The goal is a bulk modulus of 206.73 GPa, within 5.00 GPa, among 12 crystals of three elements. Each candidate is calculated in turn, using MACE-MPA-0 in MACE 0.3.16. For each candidate, the mean nearest-neighbour distance from earlier calculations is as follows.

| candidate | structure | mean nearest-neighbour distance (Å) |
|---|---|---|
| Pd5Si3Ge2 | C2/m | 2.46 |
| AlCu2Ag | R3m | 2.60 |
| CoAuSi2 | Pmn2_1 | 2.35 |
| Mg2FeB6 | C2/m | 1.93 |
| Y2PN | P4/mmm | 2.66 |
| GeB12C2 | Cm | 1.66 |
| Ti2NiMo | P4/mmm | 2.68 |
| BaPt3O6 | Cmmm | 2.09 |
| TaNb3C4 | C2/m | 2.24 |
| Si6PbC7 | R3m | 1.93 |
| Y4Sb2O | I4/mmm | 2.69 |
| Y4Bi3Sb | Pm-3m | 3.16 |

For crystals of three elements, earlier results mostly pair a larger mean nearest-neighbour distance with a lower bulk modulus. Candidates are picked with this in mind.

Starting from BaPt3O6, the calculated bulk modulus is 151.47 GPa.

With the result too low, we turn to Mg2FeB6, which has a smaller mean nearest-neighbour distance (1.93 Å). Result: 188.01 GPa.

The value lies below the target. Next is GeB12C2, whose mean nearest-neighbour distance of 1.66 Å is smaller, and it gives 202.41 GPa.

That matches the target of 206.73 GPa, and the search among crystals stops here.